# Si5GeC4 (I-4): steering its lattice parameter a with the share of Si replaced by Sn

Which share of Si replaced by Sn brings the lattice parameter a of Si5GeC4 (I-4) to 7.8842 Å, give or take 0.0500 Å? Runs with PBE in the unnamed plane-wave code settle it. The available runs cover 0, 40, 60, 80 and 100 % and nothing in between.

The first run, at 0 %, gives 7.2718 Å. With the first run at an extreme setting already falling short, the search can move in one direction only. It continues with 40 % and obtains 7.6650 Å. Drawing a straight line through the last two points puts the target near 62 %. The closest setting we can use is 60 %, and it yields 7.8888 Å. This result falls inside the tolerance, and the search stops here.